**Tuning the mean nearest-neighbour distance of ZnCdO2 (P3m1) by pressure**

This page records a search for the pressure that brings the mean nearest-neighbour distance of ZnCdO2 (P3m1) to 1.9700 Å (tolerance 0.0070 Å), using LDA as implemented in SIESTA 5.4.2. The setting may take the values 0, 5, 10 and 20 GPa and no others.

The first run, at 0 GPa, gives 2.0225 Å.

The result up to this point is too high. Given that pressure usually brings the atoms closer together, the setting 10 GPa is taken next, and it gives 1.9837 Å.

Moving in the same direction, the search continues at 20 GPa, as the previous step fell short. The result is 1.9463 Å.

The target of 1.9700 Å lies between the results for 10 GPa and 20 GPa, which are neighbouring settings, but neither result falls within the tolerance. The closer of the two is 10 GPa, with 1.9837 Å. Linear interpolation between the two results places the target at about 13.7 GPa.